The question here is which of 10 crystals of space group I-42d that contain nitrogen has a minimum direct gap of 1.0 eV, within 0.1 eV, where the minimum direct gap is calculated with PBE in VASP one candidate at a time. Below is the mean nearest-neighbour distance of every candidate as obtained in earlier calculations.

| candidate | mean nearest-neighbour distance (Å) |
|---|---|
| Hf2SiN4 | 1.845 |
| InBN2 | 1.763 |
| HfSi2N4 | 1.795 |
| ZrSi2N4 | 1.799 |
| BeSiN2 | 1.760 |
| Si2PbN4 | 1.813 |
| InAlN2 | 1.980 |
| TiSi2N4 | 1.786 |
| MgSnN2 | 2.100 |
| TiSn2N4 | 1.970 |

The choice is guided by a pattern seen in earlier results for crystals of space group I-42d that contain nitrogen: a larger mean nearest-neighbour distance mostly comes with a smaller minimum direct gap. A first calculation for InBN2 gives a minimum direct gap of 1.8 eV. That is too high, so a crystal with a larger mean nearest-neighbour distance is next: Hf2SiN4, whose mean nearest-neighbour distance is 1.845 Å. It gives 1.7 eV. Because the result is too high, we choose TiSn2N4 next, whose mean nearest-neighbour distance of 1.970 Å is larger. Its value is 1.3 eV. A straight line through the last two results puts the target at a mean nearest-neighbour distance of about 2.064 Å. Of the remaining candidates, MgSnN2 comes nearest with 2.100 Å, and it gives 1.0 eV. This crystal therefore fulfils the search, which ends after four runs.